Aim of this experiment: find the pressure that brings the density of Al4GeC2 (R3m) to 3.414 g/cm³ (tolerance 0.020 g/cm³). Method: PBE, as implemented in the unnamed plane-wave code. Each run must use one of the settings 0, 3, 6 and 9 GPa. Other settings are not available.

At 0 GPa, the first calculation gives 3.303 g/cm³. Known from physics: pressure raises the density. With the current value too low, the search moves to 6 GPa and obtains 3.511 g/cm³.

The last two runs, joined by a straight line, point to roughly 3.2 GPa. At 3 GPa, the nearest setting available, the result is 3.407 g/cm³. The target is reached within the tolerance after three runs, and the search is complete.